The question was which of 13 crystals of space group P4/mmm reaches a bulk modulus of 68.0 GPa within 8.0 GPa, and we answered it by calculating one candidate at a time with PBEsol in the unnamed plane-wave code. For each candidate the volume per atom is already known from earlier calculations:

```
candidate  volume per atom (Å³)
Ta5CoMo4                   15.9
AuPdSn4                    23.5
Hf3TaC4                    11.9
TiAl5Rh                    15.9
Zn3InSe3S                  19.2
La2CuAu                    24.3
Sc2ZnGa                    18.0
Nb3W                       16.9
Sc2GaAg                    18.9
Y2Sc2O                     20.8
BaHfZn2                    22.6
Ta5RuW4                    16.3
AlRh2W                     13.8
```

Since crystals of space group P4/mmm with a larger volume per atom have mostly shown a lower bulk modulus in earlier results, the candidates are chosen with this in mind. A first calculation for Ta5CoMo4 yields a bulk modulus of 244.4 GPa. This is too high, so we turned to a crystal with a larger volume per atom: BaHfZn2, whose volume per atom is 22.6 Å³, gives 57.2 GPa. The value is below the target, and the next candidate therefore has a smaller volume per atom. For Y2Sc2O, with 20.8 Å³, the result is 74.2 GPa. The result falls within the tolerance, so this is the crystal the search was looking for.